## Films with (11-20) faces that contain arsenic with a target minimum direct gap: a computational search

To identify which of 8 films with (11-20) faces that contain arsenic has a minimum direct gap of 0.66 eV within 0.03 eV, we compute the minimum direct gap of individual candidates sequentially with PBE in VASP 6.6.1. For each candidate, the mean nearest-neighbour distance has been determined in earlier calculations. These values are collected below.

\begin{tabular}{lrrr}
\hline
candidate & crystal structure & film & mean nearest-neighbour distance (Å) \\
\hline
GaIn2As3(11-20) & P3m1 & 8.6 Å & 2.568 \\
AlGa2AsP2(11-20) & P3m1 & 7.9 Å & 2.374 \\
Ga2InSbAs2(11-20) & P3m1 & 4.3 Å & 2.519 \\
Ga4As3P(11-20) & R3m & 8.0 Å & 2.428 \\
In3SbAsP(11-20) & P3m1 & 6.6 Å & 2.654 \\
In5SbAsP3(11-20) & R3m & 6.5 Å & 2.616 \\
K2Sn2SbAs(11-20) & P3m1 & 8.7 Å & 2.959 \\
Ga3B2SbAs4(11-20) & R3m & 7.7 Å & 2.283 \\
\hline
\end{tabular}

The choice of the next candidate is informed by earlier results for films with (11-20) faces that contain arsenic, in which the minimum direct gap tends to be smaller where the mean nearest-neighbour distance is larger.

The search starts with Ga4As3P(11-20), which gives 1.31 eV. The value lies above the target. The next candidate, In3SbAsP(11-20), has a larger mean nearest-neighbour distance of 2.654 Å and gives 0.71 eV. The result being too high, the search proceeds to K2Sn2SbAs(11-20), whose mean nearest-neighbour distance of 2.959 Å is larger. It returns 0.66 eV. With this result, the desired crystal has been found after three runs in total.